# Finding the pressure at which SrS (rock salt) reaches a target volume per atom

The task is set for SrS (rock salt). At which pressure does its volume per atom come to 26.86 Å³, within 0.10 Å³? Calculations with r2SCAN in VASP are used to answer this. The runs are limited to 0, 1.5, 3 and 6 GPa.

A first run at 0 GPa gives 27.63 Å³. 3 GPa is chosen next. The reason is that the current value is too high and pressure lowers the volume per atom. The run at 3 GPa gives 26.25 Å³. The last two runs are joined by a straight line. It meets the target at about 1.7 GPa. At 1.5 GPa, the nearest setting, 26.90 Å³ is found. The result is close enough to 26.86 Å³, and the search is complete.